This search looks for the biaxial strain in the (0001) plane that brings the density of Si5GeSnC5 (P3m1) to 4.207 g/cm³ (tolerance 0.006 g/cm³). Calculations use PET-OMat-S in UPET 0.3.1. The available settings are limited to -1, -0.5, 0, +0.5 and +1 %, and the answer must be sought among these.

We started at 0 % and got 4.234 g/cm³. The value so far is too high. Since stretching a crystal usually lowers its density, the next run uses +1 %, which gives 4.175 g/cm³. Going by a linear estimate, about +0.46 %. The nearest setting is +0.5 %, giving 4.205 g/cm³. That is within the tolerance, so the search stops here after three runs.